We seek the share of Al replaced by Sc at which AlN (zinc blende) has a mean nearest-neighbour distance of 1.967 Å, to within 0.010 Å, and we use HSE06 in the unnamed code to find it. The calculations cover only the settings 0, 25, 50, 75 and 100 %.

We begin at 75 % and obtain 2.000 Å. This value is too high, and one run does not tell us which way to go, so we add a second run at 25 %. It gives 1.931 Å. A linear estimate from the last two runs places the target near 51 %. We run at 50 %, the closest available setting, and obtain 1.968 Å. The value falls within the tolerance, which concludes the search.